Calculations with PBE in GPAW 26.7.0, done one candidate at a time, are used to find which of 10 films that contain zirconium has an ionisation energy of 4.4 eV within 0.1 eV. All structures were first relaxed with PBEsol.

Below, the band gap of each candidate is given as found in earlier calculations.

\begin{tabular}{lrrr}
\hline
candidate & crystal structure & film & band gap (eV) \\
\hline
ZrS2(010) & P2\_1/c & 6.3 Å & 0.9 \\
Zr2Hf3O10(100) & – & 9 Å, Zr at the surface & 3.0 \\
ZrSiC2(11-20) & P6\_3mc & 8.2 Å & 0.9 \\
ZrTiO4(100) & I-4m2 & 5.8 Å & 2.5 \\
Zr4As4C(100) & I4/mmm & 9.3 Å & 0.2 \\
ZrSi3O8(010) & Cmmm & 9.5 Å & 2.1 \\
ZrSe2(100) & Pca2\_1 & 10.0 Å & 0.8 \\
Zr3Sn2O10(001) & – & 8 Å, Sn at the surface & 1.5 \\
ZrHfO4(010) & Pmmn & 3.6 Å & 3.7 \\
ZrO2(100) & Pca2\_1 & 5.3 Å & 3.6 \\
\hline
\end{tabular}

Within films that contain zirconium, earlier results link a larger band gap to a higher ionisation energy in most cases, which guides the choice of candidates. For ZrSi3O8(010), the first candidate, the calculation gives 6.6 eV. Since the result exceeds the target, Zr4As4C(100) follows, its band gap being smaller at 0.2 eV. The result is 4.4 eV. This is the crystal the search was looking for, found after two runs.